I want to know at which biaxial strain in the (11-20) plane the mean nearest-neighbour distance of Sn3N4 (P6_3/m) comes to 2.0383 Å, within 0.0008 Å. To find out, I run PET-OMat-S+D3(BJ) calculations in UPET. For this question, I am limited to -2, -1, 0, +1 and +2 %.

A run at +2 % comes first, and it yields 2.0467 Å. My result is too high at this point. Since stretching a crystal usually moves its atoms apart, the next setting should be 0 %. It gives 2.0384 Å. The result is close enough to the target, so I end the search after two runs.